The aim is to find the biaxial strain in the (0001) plane at which the volume per atom of Ge2BiSb3Te8 (R3m) reaches 31.301 Å³, within 0.040 Å³. Calculations with rev-vdW-DF2 in VASP 6.6.1 answer this. The available runs cover the settings -1.5, -0.75, 0, +0.75 and +1.5 %. No other setting can be run.

The initial setting is 0 %. It gives 31.524 Å³. The value obtained so far was too high. It is known that stretching a crystal usually gives it more volume. The next run therefore used -0.75 %, on the side this points to. It gave 31.306 Å³. This result lies within the tolerance, so the search ends here.